The aim was to find the biaxial strain in the (010) plane at which the volume per atom of NbWCN (Pmm2) came to 10.11 Å³, within 0.03 Å³. The runs used rev-vdW-DF2 in CP2K. Only a fixed set of settings was available for the simulations: -4.5, -3, -1.5 and 0 %.

A first calculation at 0 % yielded 10.75 Å³.

The value so far was too high. Since stretching a crystal usually gives it more volume, the next run used -3 %, which gave 10.32 Å³.

A straight line through the last two runs reached the target at about -4.5 %. The nearest available setting was -4.5 %, which gave 10.13 Å³.

That settled it. The result lay within the tolerance, and three runs had been enough.

Each run mentioned above is listed here in the order in which it was done.

\begin{tabular}{lr}
\hline
strain (\%) & volume per atom (Å³) \\
\hline
0 & 10.75 \\
-3 & 10.32 \\
-4.5 & 10.13 \\
\hline
\end{tabular}